Tuning the volume per atom of TiTaNb2N4 (P4/mmm) by pressure

For TiTaNb2N4 (P4/mmm), the pressure is varied until the volume per atom is 10.051 Å³ within 0.009 Å³. All runs use PBEsol in VASP. The available settings are limited to 0, 1.5, 3, 4.5 and 6 GPa.

The first run, at 0 GPa, gives 10.234 Å³. So far the result is too high, and because pressure lowers the volume per atom, the search moves to 3 GPa: 10.144 Å³. By a straight line through the last two runs, the target lies near 6.1 GPa. At 6 GPa, the nearest available setting, the result is 10.057 Å³. This is within the tolerance. The search is complete after three runs.